At what pressure does Fe2CoNi3Pt2 (Pmmm) arrive at a maximum atomic spin moment of 3.000 μB, give or take 0.005 μB? The search below answers this with revTPSS calculations in VASP 6.6.1. The geometry of each crystal came from an earlier relaxation with r2SCAN, a method other than the one used for the values here. Because runs can only be performed at 0, 4, 8 and 16 GPa, the question comes down to choosing among these settings.

The first run, at 0 GPa, gives 3.026 μB. The search began at the edge of the range, where the result turned out too high. That narrowed the options to settings on one side only, and the following run, with 8 GPa, gives 2.976 μB. A straight line through the last two runs reaches the target at about 4.2 GPa. The nearest available setting is 4 GPa, which gives 3.000 μB. This is within the tolerance of the target value, so no further runs are needed.